For SiGeO4 (I4_1md), the question was which biaxial strain in the (001) plane would bring the strain normal to the plane to 1.49 %, within 0.20 %. Runs with PBEsol+D3(BJ) in VASP were made to settle it. The available settings were -3, -1.5, +1.5 and +3 %, and no calculations were made between or beyond them.

At −3 %, the first calculation gave 1.95 %. Given a value that was too high, and given that a crystal that is stretched in a plane usually gets thinner across it, the search moved to +1.5 %. The calculation returned −0.81 %. The target lay between the results at −3 % and +1.5 %, so the next run was made at −1.5 %, between the two. It gave 0.92 %. No setting met the target. The results for −3 % and −1.5 %, two neighbouring settings, bracketed 1.49 %, but both lay outside the tolerance. The nearest was −3 % at 1.95 %, and linear interpolation between them put the target at roughly −2.3 %.